### Biaxial strain in the (110) plane as a means of fixing the Drude plasma energy of MoSi2 (I4/mmm)

Target: a Drude plasma energy of 2.395 eV ± 0.005 eV for MoSi2 (I4/mmm). Parameter varied: biaxial strain in the (110) plane. Method: PBEsol, VASP 6.6.1. No setting other than 0, +0.75, +1.5 and +2.25 % can be used in the runs.

Starting at 0 %, the calculation yields 2.428 eV. The first run used an end setting of the range and its result was too high, so only settings on one side remain. The next is +0.75 %, which gives 2.393 eV. The result agrees with the target of 2.395 eV to within the tolerance, so the search is complete after two runs. Interpolated between neighbouring runs, exactly 2.395 eV falls at about +0.707 %.